Which pressure gives KIn2AgSe4 (I-4) a volume per atom of 24.12 Å³, within 0.40 Å³? Runs with PBE in VASP 6.6.1 settle it. Only 0, 2, 4 and 8 GPa are available as settings for the runs.

The first run, at 0 GPa, gives 32.21 Å³. The value so far is too high. Since pressure lowers the volume per atom, the next setting is 2 GPa, which gives 28.38 Å³. From a straight line through the last two points, the target lies at about 4.2 GPa. At 4 GPa, the nearest available setting, the run gives 26.25 Å³. Right direction, too small a step. The next run is further on, at 8 GPa, and gives 24.02 Å³. That meets the target 24.12 Å³ within the tolerance. Search complete after four runs. By interpolation, the setting for exactly 24.12 Å³ is about 7.82 GPa.